## Finding the pressure at which AlP (wurtzite) reaches a given lattice parameter c

We want to find the pressure that brings the lattice parameter c of AlP (wurtzite) to 6.319 Å, with a tolerance of 0.002 Å, using PBE+D3 calculations in Quantum ESPRESSO. Runs are available only at 0, 0.5, 1 and 1.5 GPa, and no intermediate settings may be used.

At 0 GPa, the starting point, the result is 6.354 Å. At this stage the value is too high. It is known that pressure usually shortens the lattice parameters, and so the setting 1 GPa should bring the value closer to the target. The run gives 6.331 Å.

The straight line through the two latest runs meets the target at about 1.52 GPa. Taking the nearest available setting, 1.5 GPa, we find 6.320 Å. That is close enough to 6.319 Å to meet the tolerance, and the search is therefore finished.